### Adjusting the strain along [111] under uniaxial stress until Co3InN (Pm-3m) has the required density

Goal: find the strain along [111] under uniaxial stress at which Co3InN (Pm-3m) has a density of 8.71 g/cm³ (±0.01 g/cm³). All runs used RPBE in VASP. Runs are only available at -2, -1, 0, +1 and +2 %.

At +1 % the result is 8.64 g/cm³.

So far the result is too low. Because stretching a crystal usually lowers its density, the setting moves to 0 %, which gives 8.68 g/cm³.

A straight line through the last two runs reaches the target at about -0.8 %. The nearest available setting is -1 %, which gives 8.71 g/cm³.

That meets the target of 8.71 g/cm³ within the tolerance, so no further runs are needed.